# Which of the crystals of three elements has the wanted minimum direct gap: work so far

This search covers 11 crystals of three elements. The aim is a minimum direct gap of 5.134 eV, with a tolerance of 0.200 eV, and the minimum direct gap is computed with vdW-DF-cx in SIESTA for one candidate at a time. We start from the formation energy of each candidate, which earlier calculations provide:

| candidate | structure | formation energy (eV/atom) |
|---|---|---|
| Cs3TaO8 | I-42m | -1.73 |
| CaSnF6 | Fm-3m | -3.05 |
| Sc2H2C | I-4m2 | -0.30 |
| HfPbO3 | P4mm | -2.77 |
| NaTaS3 | R3c | -1.20 |
| Ca3SeO2 | I4/mmm | -2.61 |
| Bi3SbTe6 | R3m | -0.22 |
| Bi2Te2Se | R-3m | -0.33 |
| YScO3 | R32 | -3.79 |
| WTeSe | P6_3mc | -0.22 |
| Ba2Cl2O | Ibam | -2.98 |

Among crystals of three elements, a higher formation energy has mostly gone together with a smaller minimum direct gap in earlier results. That trend helps decide which candidate to try next.

For the first candidate, Ca3SeO2, the result is 2.410 eV.

This falls short of the target. A candidate with a lower formation energy is needed, and CaSnF6, with a formation energy of -3.05 eV/atom, gives 5.070 eV.

CaSnF6 gives 5.070 eV, which meets the target, so the search is complete after two runs.